Density of HfTi6C7 (R-3m) as a function of pressure

We look for the pressure at which HfTi6C7 (R-3m) has a density of 6.222 g/cm³, within 0.020 g/cm³. The runs use PBE in SIESTA. Only the following settings are available for calculation: 0, 4, 8 and 12 GPa.

The search begins at 0 GPa, where the value is 6.168 g/cm³. With the value too low, the next setting is chosen on the side indicated by physics: pressure raises the density. This gives 8 GPa, with the result 6.361 g/cm³.

Fitting a straight line to the last two runs gives roughly 2.2 GPa. The closest setting is 4 GPa, where the value is 6.268 g/cm³. Result: no setting is within the tolerance. The target 6.222 g/cm³ is bracketed by the neighbours 0 GPa and 4 GPa, but both miss it. Closest: 4 GPa, with 6.268 g/cm³. Linear estimate for the target: about 2.2 GPa.